Selection from elemental crystals by bulk modulus

To identify which of 11 elemental crystals has a bulk modulus of 104.2 GPa, within 10.0 GPa, candidates are calculated singly with EAM in LAMMPS 22 Jul 2025.

Previously calculated values of volume per atom are as follows.

```
candidate  structure  volume per atom (Å³)
Au          P6_3/mmc                  17.0
Au               hcp                  17.0
Mo               bcc                  15.6
Mg          P6_3/mmc                  22.7
Ru               hcp                  13.6
Pt              R-3m                  15.1
Pd               hcp                  14.8
Zr               hcp                  23.4
Re               fcc                  14.8
Ag               hcp                  17.0
Co               fcc                  11.2
```

Earlier results for elemental crystals show that a larger volume per atom mostly comes with a lower bulk modulus. This trend guides the choice of candidates. The calculation for Co, chosen first, gives a bulk modulus of 176.1 GPa. With the result too high, the search turns to a larger volume per atom. Ru, with 13.6 Å³, gives 459.4 GPa. For Ru, the result departed from the target, in contrast to the expected trend. This shows that the volume per atom alone does not decide the result. The search continues. With the result too high, the search turns to a larger volume per atom. Zr, with 23.4 Å³, gives 97.1 GPa. The search ends here, since this crystal meets the target within the tolerance.